The goal is a density of states near the Fermi level of 0.825 states/eV per atom for TiSi (Pnma), with a tolerance of 0.020 states/eV per atom. We vary the thickness of a film with (001) faces and calculate each case with LDA in Quantum ESPRESSO. The available settings are limited to 4.9, 7.4, 9.9 and 12.3 Å. Other settings cannot be computed.

At 4.9 Å, the starting point, the value comes out as 1.181 states/eV per atom. The first setting tried was the outermost one available. The value it produced was too high. Only one direction is left open. The next run uses 9.9 Å and returns 0.831 states/eV per atom. This is within the tolerance of the target, so the search ends after two runs.